Using PBEsol in VASP, we vary the biaxial strain in its plane for SnSe2 (single layer) until its band gap comes to 0.668 eV, within 0.009 eV. We can run the calculations at -1.5, 0, +1.5 and +3 %, and at no other settings.

The first run, at 0 %, gives 0.733 eV. Too high so far, and with one point the direction is unknown. The run at +3 % gives 0.851 eV.

From the last two runs, a linear estimate places the target at about -1.7 %. At -1.5 %, the nearest available setting, we obtain 0.663 eV. That is close enough to the target of 0.668 eV, and the search stops.